For Ba2GeO4 (I4/mmm), the strain along [001] under uniaxial stress is varied until the density comes to 6.65 g/cm³ within 0.01 g/cm³. Runs use Quantum ESPRESSO with PBEsol. The available settings are -1, 0, +1 and +2 %. Runs at other settings are not possible.

The search starts at +1 % with a result of 6.59 g/cm³. So far the value is too low. Given that stretching a crystal usually lowers its density, -1 % is run next and produces 6.65 g/cm³. The result lies within the tolerance of the target, and the search stops after two runs.